### A search of crystals that contain iridium for a specified bulk modulus

From 10 crystals that contain iridium, a crystal is to be identified whose bulk modulus is 157.6 GPa, within 6.0 GPa. The bulk modulus is obtained one candidate at a time from PET-OMAD-S calculations in UPET. The table below lists the volume per atom of each candidate, as obtained in earlier calculations.

| candidate | structure | volume per atom (Å³) |
|---|---|---|
| PdIr | Pmmm | 14.2 |
| SrIr2 | cubic Laves | 18.6 |
| CuIr | Pmmn | 13.0 |
| AgIr3 | P4/mmm | 14.7 |
| AlIr | CsCl type | 13.4 |
| IrSbS | Pmn2_1 | 19.0 |
| Y3AgIr2 | P-3m1 | 20.3 |
| Al4CuIr | Pmmn | 16.3 |
| Hf2TiIrSi4 | Pm | 15.3 |
| AgPtIr3 | R3m | 14.7 |

The choice is guided by earlier results for crystals that contain iridium: where the volume per atom is larger, the bulk modulus mostly takes a smaller value.

For AgIr3, the first candidate, the calculation gives 256.8 GPa.

The value is too high. Taking SrIr2 next, whose volume per atom is 18.6 Å³ and thus larger, gives 156.6 GPa.

The search is thus complete: this crystal meets the requirement within the tolerance.